Crystals of three elements: search by elastic constant C33

The goal is to find, among 12 crystals of three elements, one with an elastic constant C33 of 81.60 GPa ± 10.00 GPa. Each candidate is calculated with PET-OMAD-S in UPET. Previous calculations provide the mean nearest-neighbour distance of every candidate, as listed below.

<table>
<tr><th>candidate</th><th>structure</th><th>mean nearest-neighbour distance (Å)</th></tr>
<tr><td>Al3BAs4</td><td>R3m</td><td>2.311</td></tr>
<tr><td>Al8AsP7</td><td>R3m</td><td>2.372</td></tr>
<tr><td>TaWC</td><td>P3m1</td><td>2.138</td></tr>
<tr><td>Pb5SeS4</td><td>I4/mmm</td><td>2.944</td></tr>
<tr><td>NbVSi</td><td>P3m1</td><td>2.453</td></tr>
<tr><td>YNi2Si2</td><td>I4/mmm</td><td>2.429</td></tr>
<tr><td>Zr3Ge3N8</td><td>R-3m</td><td>1.976</td></tr>
<tr><td>LiAl2Ag2</td><td>P4/nmm</td><td>2.650</td></tr>
<tr><td>GaIn2N3</td><td>I-4m2</td><td>2.064</td></tr>
<tr><td>AlGaBi2</td><td>P-4m2</td><td>2.745</td></tr>
<tr><td>AlIn3N4</td><td>P3m1</td><td>2.052</td></tr>
<tr><td>LiTaSe3</td><td>R-3c</td><td>2.513</td></tr>
</table>

In earlier results for crystals of three elements, the elastic constant C33 is mostly lower where the mean nearest-neighbour distance is larger. The search relies on this within these crystals.

1. The first candidate is Al3BAs4, with an elastic constant C33 of 165.87 GPa.
2. The result is above the target. We move to a larger mean nearest-neighbour distance and try LiTaSe3 (2.513 Å), which gives 85.45 GPa.

It is the crystal that was looked for, found after two runs.